The aim here is to find the strain along [0001] under uniaxial stress at which GaN (wurtzite) has a mean nearest-neighbour distance of 1.9400 Å, to within 0.0006 Å. The runs were done with Tersoff in LAMMPS. Calculations are available only at the following settings: -1.5, -1, -0.5 and 0 %.

Starting from −1.5 %, the first result is 1.9361 Å. The value so far is too low. Since stretching a crystal usually moves its atoms apart, the next setting to try is −1 %, which gives 1.9399 Å. The search is finished: the result lies within the tolerance, reached in two runs.